Here the aim is to find, among 9 crystals that contain titanium, one with an elastic constant C11 of 317 GPa, within 10 GPa. The calculations use PET-OMat-S in UPET and cover one candidate at a time. Earlier calculations give the formation energy for every candidate. They are listed below.

```
candidate            formation energy (eV/atom)
Hf2Ti4C5 (R-3m)                           −0.70
HfTiSi (R3m)                              −0.18
TiAl2Ag (R3m)                             −0.07
TiTaAl10 (P312)                           −0.18
Ti5W3 (Im-3m)                              0.08
Zr2HfTiN4 (P4/mmm)                        −1.77
TiNi4As2 (P4_2/mnm)                       −0.41
TiCrC2 (P4/mmm)                           −0.33
Ti2NiCu (P4/nmm)                          −0.25
```

Earlier results for crystals that contain titanium show that those with a higher formation energy mostly have a lower elastic constant C11. This guides the choice.

First, TiNi4As2 is calculated. The result is 205 GPa. This lies below the target. A crystal with a lower formation energy is tried next: Hf2Ti4C5, at −0.70 eV/atom. The result is 317 GPa. This crystal fits. Two runs were made in all.